**A target bulk modulus among crystals that contain gallium**

The aim was to find, among 14 crystals that contain gallium, one whose bulk modulus is 88 GPa to within 4 GPa, calculating candidates one after another with MACE-MPA-0 in MACE.

Earlier calculations give the mean nearest-neighbour distance of each candidate, listed below.

| candidate | structure | mean nearest-neighbour distance (Å) |
|---|---|---|
| Al4Ga | C2/m | 2.85 |
| Mg3AlGaO6 | R3m | 1.96 |
| AlGaB2N4 | Cm | 1.67 |
| GaInN2 | P3m1 | 2.01 |
| Ga6Sb5As | P3m1 | 2.63 |
| Ga6BiSbAs4 | Pmn2_1 | 2.54 |
| AlGaPN | R3m | 2.05 |
| Ga4In4Sb3As5 | P3m1 | 2.62 |
| GaIn2As3 | Cm | 2.58 |
| MgGaInO4 | Imma | 2.04 |
| GaInAsN | Pc | 2.17 |
| Ga2CuPS2 | I-4m2 | 2.34 |
| AlGa2Au3O6 | C2/m | 2.01 |
| TaGaGeC | P3m1 | 2.22 |

Since crystals that contain gallium with a larger mean nearest-neighbour distance have mostly shown a lower bulk modulus in earlier results, the candidates are chosen with this in mind.

For MgGaInO4, the first candidate, the bulk modulus is 143 GPa. The value is above the target, and the next candidate therefore has a larger mean nearest-neighbour distance. For Ga2CuPS2, with 2.34 Å, the result is 72 GPa. Joining the last two results by a straight line suggests a mean nearest-neighbour distance of roughly 2.27 Å. The closest remaining candidate is TaGaGeC, at 2.22 Å, which yields 86 GPa. This lies within the tolerance around the target of 88 GPa, so this crystal is the one sought, found after three runs.